### Mean nearest-neighbour distance of TaSiC2 (P3m1) as a function of biaxial strain in the (0001) plane

We search for the biaxial strain in the (0001) plane that brings the mean nearest-neighbour distance of TaSiC2 (P3m1) to 1.9838 Å. The tolerance is 0.0005 Å. All runs use PBE in VASP 6.6.1. Calculations can be done for 0, +0.75, +1.5 and +2.25 % and for no other setting.

The search begins with a run at 0 %, which gives 1.9763 Å. The value so far is too low. We know that stretching a crystal usually moves its atoms apart. This points to +0.75 % as the next setting. It gives 1.9802 Å. By a linear estimate, the target lies at about +1.44 %. The next run is at +1.5 %, the nearest available setting. It yields 1.9835 Å. This is close enough to the target of 1.9838 Å. The search is complete.

The runs appear below in the order in which they were carried out.

| strain (%) | mean nearest-neighbour distance (Å) |
|---|---|
| 0 | 1.9763 |
| 0.75 | 1.9802 |
| 1.5 | 1.9835 |